The target is a density of 4.26 g/cm³ for SnF2 (P4_12_12), within 0.01 g/cm³. We calculate with PBE in the unnamed code to locate the biaxial strain in the (110) plane that gives it. Runs are available at -1, 0, +1 and +2 % and at no other setting.

We start at 0 % and obtain 4.34 g/cm³.

With the value too high, the study turns to the side that the physics favours, because stretching a crystal usually lowers its density. It runs +2 % and obtains 4.18 g/cm³.

The linear estimate from the last two runs points to about +1.0 %, so we run at +1 %, the closest available setting. It yields 4.26 g/cm³.

That meets the target of 4.26 g/cm³ within the tolerance, and the search stops after three runs.